## Screening tin-doped crystals for a chosen maximum gap near the Fermi level

Goal: among 16 tin-doped crystals, a crystal with a maximum gap near the Fermi level of 1.57 eV (within 0.10 eV). Each candidate was run singly with PBE in the unnamed code. The table below records the distance to the site's neighbours of the candidates, taken from earlier calculations.

| candidate | crystal structure | defect | mean distance to neighbours (Å) |
|---|---|---|---|
| Al4SbAsP2 | Pm | Sn-doped, cell of 32 atoms | 2.6211 |
| LaBiI2O2 | – | Sn-doped, sheet, cell of 24 atoms | 2.2903 |
| Al2GaP3 | Cm | Sn-doped, cell of 24 atoms | 2.5750 |
| YScInN3 | Imm2 | Sn-doped, cell of 54 atoms | 2.3279 |
| KSbO3 | R-3 | Sn-doped, cell of 40 atoms | 2.1036 |
| V3Bi3N8 | Pm | Sn-doped, cell of 28 atoms | 2.0814 |
| AlGa2As3 | Imm2 | Sn-doped, cell of 30 atoms | 2.6762 |
| Na3SbSeS3 | R3m | Sn-doped, cell of 32 atoms | 2.4534 |
| In4SiGe3O14 | R-3m | Sn-doped, cell of 44 atoms | 2.0753 |
| LiInTl2F6 | Fm-3m | Sn-doped, cell of 40 atoms | 2.1789 |
| Ag3SbS3 | R3c | Sn-doped, cell of 42 atoms | 2.5813 |
| Sc3InN4 | C2/m | Sn-doped, cell of 48 atoms | 2.2559 |
| ScAlGa2N4 | P-42m | Sn-doped, cell of 32 atoms | 2.1429 |
| Na3VO4 | I-42m | Sn-doped, cell of 32 atoms | 1.9779 |
| Sr3As2O8 | R-3m | Sn-doped, cell of 26 atoms | 1.9494 |
| AlGa3O6 | R3 | Sn-doped, cell of 40 atoms | 2.1531 |

Among tin-doped crystals, a larger distance to the site's neighbours had mostly gone with a smaller maximum gap near the Fermi level in earlier results. The search was steered by this.

1. A first calculation on Sn-doped Na3VO4 gave a maximum gap near the Fermi level of 3.36 eV.
2. Result too high. Moved to a larger distance to the site's neighbours with Sn-doped Na3SbSeS3 (2.4534 Å): 1.58 eV.

The value fell within the tolerance, so the search ended with this crystal.